Question: which of 14 films with (101) faces that contain copper has a density of states near the Fermi level of 1.387 states/eV per atom, within 0.040 states/eV per atom? The density of states near the Fermi level is calculated with PBEsol in the unnamed plane-wave code, one candidate at a time. Earlier calculations give the mean nearest-neighbour distance of each candidate:

```json
[
  {"candidate": "Sc3AlCu2(101)", "crystal structure": "P4/mmm", "film": "12.3 Å", "mean nearest-neighbour distance (Å)": 2.7102},
  {"candidate": "Th2Cu(101)", "crystal structure": "–", "film": "9 Å, Cu at the surface", "mean nearest-neighbour distance (Å)": 2.8729},
  {"candidate": "ScCuSb(101)", "crystal structure": "–", "film": "7 Å, Cu at the surface", "mean nearest-neighbour distance (Å)": 2.5988},
  {"candidate": "Th4ZnCu(101)", "crystal structure": "–", "film": "9 Å, Zn at the surface", "mean nearest-neighbour distance (Å)": 2.9461},
  {"candidate": "Th4CuAg(101)", "crystal structure": "–", "film": "9 Å, Ag at the surface", "mean nearest-neighbour distance (Å)": 2.9433},
  {"candidate": "Al9Co8CuRu2(101)", "crystal structure": "–", "film": "11 Å, Cu at the surface", "mean nearest-neighbour distance (Å)": 2.4284},
  {"candidate": "CoCuSn4(101)", "crystal structure": "P4/mmm", "film": "14.4 Å", "mean nearest-neighbour distance (Å)": 2.6474},
  {"candidate": "Ba2LuCu3O6(101)", "crystal structure": "P4/mmm", "film": "10.9 Å", "mean nearest-neighbour distance (Å)": 2.0192},
  {"candidate": "Th4CuAu(101)", "crystal structure": "–", "film": "9 Å, Au at the surface", "mean nearest-neighbour distance (Å)": 2.9449},
  {"candidate": "Cu2PS4(101)", "crystal structure": "I-42m", "film": "13.8 Å", "mean nearest-neighbour distance (Å)": 2.1034},
  {"candidate": "Al4Ni5Cu(101)", "crystal structure": "P4/mmm", "film": "11.3 Å", "mean nearest-neighbour distance (Å)": 2.4181},
  {"candidate": "V4Al2Fe5Cu(101)", "crystal structure": "–", "film": "11 Å, Cu at the surface", "mean nearest-neighbour distance (Å)": 2.4095},
  {"candidate": "Al3CuRu2(101)", "crystal structure": "P4/mmm", "film": "11.4 Å", "mean nearest-neighbour distance (Å)": 2.4962},
  {"candidate": "Cu2Ag3(101)", "crystal structure": "P4/nmm", "film": "8.4 Å", "mean nearest-neighbour distance (Å)": 2.6148}
]
```

For films with (101) faces that contain copper, a larger mean nearest-neighbour distance mostly goes with a higher density of states near the Fermi level. We use this to pick the next candidate.

ScCuSb(101) is calculated first. It gives 0.384 states/eV per atom. The last result is too low. So a crystal with a larger mean nearest-neighbour distance is next: Th4CuAu(101), with 2.9449 Å. It gives 1.305 states/eV per atom. The result is below the target. So the next pick is Th4ZnCu(101), with a larger mean nearest-neighbour distance of 2.9461 Å. It gives 1.349 states/eV per atom. The result is within the tolerance. The search ends with this crystal.